# Finding the pressure for a target lattice parameter a in FePt3 (P4/mmm)

The task is to find the pressure that gives FePt3 (P4/mmm) a lattice parameter a of 3.830 Å. The result may differ from the target by 0.001 Å. Each run uses MEAM in LAMMPS. The available settings are limited to 0, 1.5, 3, 4.5 and 6 GPa.

The first setting tried is 0 GPa. The calculation gives 3.844 Å. At this point the value is too high. The relevant fact is that pressure usually shortens the lattice parameters. This points to 1.5 GPa as the next setting. The run gives 3.837 Å.

A straight line through the two latest runs suggests about 3.0 GPa. The run is made at 3 GPa, the closest available setting. It gives 3.830 Å. That meets the target of 3.830 Å. No further runs are needed.